Finding a match for a specified elastic constant C12 among crystals that contain chlorine

The goal was to identify which of 9 crystals that contain chlorine has an elastic constant C12 of 78.4 GPa to within 2.0 GPa. For this purpose, the elastic constant C12 was calculated with PW91 in SIESTA 5.4.2, one candidate after another. For each candidate, the volume per atom obtained in earlier calculations is given in the table below.

| candidate | structure | volume per atom (Å³) |
|---|---|---|
| Ba3In2Cl2O5 | I4/mmm | 19.69 |
| SrCl2 | fluorite | 29.12 |
| Sc2PCl3 | P4/mmm | 22.93 |
| KAgCl2 | P-3m1 | 26.48 |
| ZnCdAsCl | P-6m2 | 25.80 |
| Na3BrCl2 | P-6m2 | 24.52 |
| MgCdAsCl | P-6m2 | 26.51 |
| Na3CuCl4 | P-43m | 26.74 |
| RbAgCl2 | P-3m1 | 28.30 |

Since earlier results for crystals that contain chlorine show that a lower elastic constant C12 is mostly found where the volume per atom is larger, the search was directed accordingly.

1. For the first candidate, Na3CuCl4, we obtain an elastic constant C12 of 25.1 GPa.
2. The value falls short of the target, and we therefore selected Ba3In2Cl2O5, whose volume per atom of 19.69 Å³ is smaller. Its calculation gives 78.5 GPa.

Its value matches the target of 78.4 GPa within the tolerance, so this is the crystal that was sought.